## Determination of the share of Mg replaced by Al at which Mg (hcp) attains a target maximum zone-centre vibration frequency

For Mg (hcp), the share of Mg replaced by Al giving a maximum zone-centre vibration frequency of 299 cm⁻¹, with a tolerance of 3 cm⁻¹, was searched for. The calculations were carried out at the PBEsol level using VASP. Runs are available at 0, 37.5, 62.5 and 87.5 % only.

Initially, 87.5 % was used, and 322 cm⁻¹ was obtained. A value above the target was obtained in the first run, which used a setting at one end of the range. The search is therefore continued on the one remaining side, with 37.5 %. The result is 298 cm⁻¹.

The tolerance is met, and the search is concluded with two runs in total. Interpolation between the runs places the exact target of 299 cm⁻¹ at about 39.6 %.